**Search among crystals that contain magnesium for a target band gap**

This section records a search among 13 crystals that contain magnesium for one with a band gap of 0.776 eV, within 0.100 eV. Each candidate was calculated in turn with r2SCAN in GPAW 26.7.0.

The following table shows, for every candidate, the formation energy known from earlier calculations.

<table>
<tr><th>candidate</th><th>structure</th><th>formation energy (eV/atom)</th></tr>
<tr><td>Mg3PbS4</td><td>Pm-3m</td><td>-1.2814</td></tr>
<tr><td>MgHgTeSe</td><td>Pmm2</td><td>-0.7350</td></tr>
<tr><td>Mg2GeSnP4</td><td>I-4</td><td>-0.4115</td></tr>
<tr><td>MgGe2B2</td><td>Pnnm</td><td>0.3014</td></tr>
<tr><td>Mg2SeS</td><td>C2/c</td><td>-1.5714</td></tr>
<tr><td>MgTiO3</td><td>P4mm</td><td>-2.9693</td></tr>
<tr><td>MgAuSn</td><td>half-Heusler</td><td>-0.4816</td></tr>
<tr><td>Mg2Ge2SeC2S</td><td>Fmm2</td><td>-0.0907</td></tr>
<tr><td>CsMgAgSe2</td><td>P-4m2</td><td>-0.5629</td></tr>
<tr><td>Y2Mg3Cd5</td><td>Amm2</td><td>-0.1209</td></tr>
<tr><td>Mg2ZnCdS2O2</td><td>Pm</td><td>-1.6357</td></tr>
<tr><td>MgZnCd2Se4</td><td>P1</td><td>-0.9425</td></tr>
<tr><td>SrMgSe2</td><td>P4/mmm</td><td>-1.7477</td></tr>
</table>

For crystals that contain magnesium, earlier results indicate that a higher formation energy mostly goes with a smaller value of band gap, and I chose the candidates with this in mind. I started with MgAuSn, which gives 0.000 eV. Too low, so I looked for a lower formation energy and took MgZnCd2Se4 (-0.9425 eV/atom). The result is 1.552 eV. A straight line through the last two results puts the target at a formation energy of about -0.7120 eV/atom. Of the remaining candidates, MgHgTeSe comes closest (-0.7350 eV/atom), and it gives 0.890 eV. The linear estimate from the last two results is a formation energy of about -0.6993 eV/atom. Among the remaining crystals, CsMgAgSe2 with -0.5629 eV/atom is nearest, and its result is 0.794 eV. I therefore take this crystal as the answer to the search, after four runs in total.